## Looking through crystals of space group P4/mmm for a given transverse speed of sound

We have 11 crystals of space group P4/mmm and want one whose transverse speed of sound is 2.3 km/s, give or take 0.1 km/s. We calculate the transverse speed of sound for one candidate after another with HSE06 in the unnamed code.

For each candidate, the mean atomic mass is already known. Here it is:

```
candidate  mean atomic mass (u)
Ba6SiGeO2                  95.7
Al4Ni3Rh                   48.4
NbMoSi4                    50.2
NiAu2Sn                   142.8
La2CuAg                   112.3
TaW2Mo3                   139.4
Sr6SiGeO2                  65.8
Ca6SiGeO2                  37.3
Al3Rh2Ru                   64.6
Al4GaIr5                  113.9
Y3Zn2Au                    99.1
```

For crystals of space group P4/mmm, earlier results tell us something useful: when the mean atomic mass is higher, the transverse speed of sound is mostly lower. So we let the mean atomic mass steer the search.

The first candidate is NiAu2Sn, which gives 1.1 km/s. Since we're below the target, we try La2CuAg, with its lower mean atomic mass of 112.3 u. It gives 1.7 km/s. That lands too low. We choose Ba6SiGeO2, which has a lower mean atomic mass of 95.7 u, and get 2.4 km/s. That matches what we want, so this crystal is our answer.